The 11 crystals of space group P-62m considered here are calculated one at a time with PBEsol in VASP 6.6.1, until one gives a minimum direct gap of 2.205 eV within 0.200 eV. The table below lists the volume per atom for each candidate, taken from earlier calculations.

| candidate | volume per atom (Å³) |
|---|---|
| KO | 17.752 |
| NaCaP | 22.226 |
| K5NaSe3 | 35.550 |
| K5AgS3 | 32.037 |
| KSe | 33.568 |
| SrF2 | 14.379 |
| ThK2F6 | 15.697 |
| CaLiP | 18.871 |
| Rb5NaSe3 | 39.858 |
| Mg2SnF6 | 13.541 |
| NaO | 12.312 |

For crystals of space group P-62m, earlier calculations indicate that the minimum direct gap is mostly smaller where the volume per atom is larger. The selection of candidates follows this trend.

NaCaP is taken first. Its minimum direct gap is 1.276 eV. With the result below the target, KO follows, having a volume per atom of 17.752 Å³, which is smaller. Its result is 2.232 eV. This crystal meets the target within the tolerance and is the one sought, found after two runs.